Among 12 indium-doped crystals, we searched for one with a maximum gap near the Fermi level of 1.818 eV, within 0.100 eV, calculating the maximum gap near the Fermi level with r2SCAN in the unnamed code for one candidate at a time. For each candidate, the distance to the site's neighbours had been obtained in earlier calculations. These values are shown below.

| candidate | crystal structure | defect | mean distance to neighbours (Å) |
|---|---|---|---|
| SiS2 | I-42d | In-doped, cell of 48 atoms | 2.453 |
| MgGeP2 | I-42d | In-doped, cell of 40 atoms | 2.527 |
| La2Zn2SbAsO2 | P4mm | In-doped, cell of 32 atoms | 2.913 |
| MgGeN2 | Pna2_1 | In-doped, cell of 32 atoms | 2.108 |
| Mg2Zn3O5 | Imm2 | In-doped, cell of 30 atoms | 2.102 |
| LaAlO3 | R-3c | In-doped, cell of 40 atoms | 2.086 |
| MgGeO3 | R-3 | In-doped, cell of 40 atoms | 2.205 |
| Ag2O3 | Fdd2 | In-doped, cell of 30 atoms | 2.148 |
| Zn2GeSnAs4 | I-4 | In-doped, cell of 40 atoms | 2.612 |
| CdPbSeS | R3m | In-doped, cell of 28 atoms | 2.721 |
| Si3GeSn2N8 | Pm | In-doped, cell of 28 atoms | 2.054 |
| Li2CdGeSe4 | I-42m | In-doped, cell of 40 atoms | 2.645 |

For indium-doped crystals, earlier results indicated that the maximum gap near the Fermi level was mostly smaller when the distance to the site's neighbours was larger. The choice of candidates followed this trend.

1. We began with In-doped LaAlO3, which gave 4.682 eV.
2. Since the value exceeded the target, the next candidate was chosen with a larger distance to the site's neighbours. The calculation for In-doped CdPbSeS (2.721 Å) yielded 0.677 eV.
3. From a straight line through the two latest results, the target was expected near a distance to the site's neighbours of 2.540 Å. We therefore calculated In-doped MgGeP2, with 2.527 Å, and obtained 1.786 eV.

This crystal was accordingly the one sought, and no further candidates were examined after three runs.